At which biaxial strain in its plane does the mean nearest-neighbour distance of GeSeS (single layer) come to 2.527 Å, within 0.004 Å? This question is addressed by SevenNet-l3i5 calculations performed with SevenNet. No settings other than 0, +1, +2 and +4 % were included in the calculations.

A first run is performed at 0 % and gives 2.493 Å. The present value is too low. Because stretching a crystal usually moves its atoms apart, the appropriate next setting is +1 %, and this yields 2.503 Å. A linear estimate from the two latest runs gives approximately +3.4 %. Running at the nearest available setting, +4 %, yields 2.536 Å. With the target bracketed by +1 % and +4 %, the next calculation is performed at +2 %, giving 2.514 Å. Neither of the neighbouring settings +2 % and +4 % reproduces 2.527 Å within the tolerance, although their results lie on either side of it. The closest value, 2.536 Å, is that of +4 %. A linear estimate between the two places the target at about +3.2 %.